Task: among 13 crystals of space group I4/mmm, find one with a formation energy of −0.37 eV/atom, within 0.09 eV/atom. Each candidate is calculated separately with PBEsol in VASP.

Each candidate's mean atomic mass is given below. It does not need to be calculated:

<table>
<tr><th>candidate</th><th>mean atomic mass (u)</th></tr>
<tr><td>ZrFe2Sn2</td><td>88</td></tr>
<tr><td>Be3Ni</td><td>21</td></tr>
<tr><td>K2Mg5Sn3</td><td>56</td></tr>
<tr><td>Na4Br2O</td><td>38</td></tr>
<tr><td>Mg3Zn2S5</td><td>36</td></tr>
<tr><td>Zr2AlN3</td><td>42</td></tr>
<tr><td>InPb2</td><td>176</td></tr>
<tr><td>Al4CuMo</td><td>45</td></tr>
<tr><td>Mg2CdO3</td><td>35</td></tr>
<tr><td>Pt2Si2Ge</td><td>104</td></tr>
<tr><td>YBiSbBrO4</td><td>70</td></tr>
<tr><td>K3Ca2Cl7</td><td>37</td></tr>
<tr><td>Co5Ni4</td><td>59</td></tr>
</table>

To pick the next candidate, we use a trend seen in earlier results for crystals of space group I4/mmm: a higher mean atomic mass mostly comes with a higher formation energy.

As a first candidate, Mg2CdO3 gives −2.13 eV/atom. Since the result is too low, we pick a crystal with a higher mean atomic mass, namely Pt2Si2Ge (104 u), and get −0.34 eV/atom. That is within the tolerance, so this crystal is the answer, found after two runs.